Which of 10 crystals that contain oxygen has a transverse speed of sound of 3.04 km/s, within 0.10 km/s? The transverse speed of sound is calculated with PET-MAD-S 1.6 in UPET, one candidate at a time.

The mean atomic mass of each candidate is already known and is listed below.

| candidate | structure | mean atomic mass (u) |
|---|---|---|
| NaBO2 | I-42d | 16 |
| Cd2P2O7 | C2/m | 36 |
| K2TaVO6 | P4/mmm | 41 |
| CsRe2BiO8 | P-3m1 | 70 |
| Zr3GeO8 | Pmmm | 40 |
| ZnIn2O4 | spinel | 51 |
| HfWO4 | P2_1 | 71 |
| WSn2O5 | C2/m | 63 |
| GeO2 | P3_121 | 35 |
| GaInO3 | P6_3/mmc | 47 |

Previous results for crystals that contain oxygen point to a simple pattern. Where the mean atomic mass is higher, the transverse speed of sound is mostly lower, and the search follows that.

For the first candidate, CsRe2BiO8, the calculated transverse speed of sound is 1.05 km/s. The result is below the target. Moving to a lower mean atomic mass, we try GaInO3 (47 u), which gives 3.56 km/s. A linear estimate from the last two results points to a mean atomic mass of about 52 u. The closest remaining candidate is ZnIn2O4 (51 u), which gives 3.03 km/s. This crystal fits the target, and the search ends here.